This search runs through 17 crystals of two elements, one PBEsol calculation in VASP 6.6.1 at a time, until an entropy at 298 K of 19 J/(K·mol of atoms), within 1 J/(K·mol of atoms), turns up. Earlier work has calculated the volume per atom for all candidates. The table lists them.

| candidate | volume per atom (Å³) |
|---|---|
| CdSe (wurtzite) | 28.3 |
| LuPd3 (Cu3Au type) | 16.1 |
| HfSi2 (Cmcm) | 15.9 |
| CoSe2 (Pa-3) | 15.7 |
| SiSn (zinc blende) | 27.0 |
| KW3 (Fm-3m) | 17.3 |
| ZrAl3 (Cu3Au type) | 16.9 |
| TaAs (I4_1md) | 17.1 |
| K2O (antifluorite) | 21.3 |
| TiS (WC type) | 14.3 |
| ScN (P6_3/mmc) | 13.2 |
| Mg3Sb2 (P-3m1) | 25.8 |
| Nb7Au (Im-3m) | 17.3 |
| CaGa (Cmcm) | 24.8 |
| TaMo (CsCl type) | 16.3 |
| YIn3 (Cu3Au type) | 23.8 |
| Mg5Al3 (Amm2) | 19.7 |

The search draws on a trend in earlier results for crystals of two elements. Those with a larger volume per atom mostly show a higher entropy at 298 K.

For Mg3Sb2, the first candidate, the calculation returns 37 J/(K·mol of atoms). To bring the value down, we try CoSe2, with a volume per atom of 15.7 Å³, which is smaller. It returns 30 J/(K·mol of atoms). Too high. We turn to ScN, whose volume per atom is smaller at 13.2 Å³, and obtain 15 J/(K·mol of atoms). A straight line through the last two results puts the target at a volume per atom of about 13.9 Å³. Of the remaining candidates, TiS comes nearest with 14.3 Å³, and it gives 19 J/(K·mol of atoms). The result meets the target of 19 J/(K·mol of atoms), so this crystal is the answer.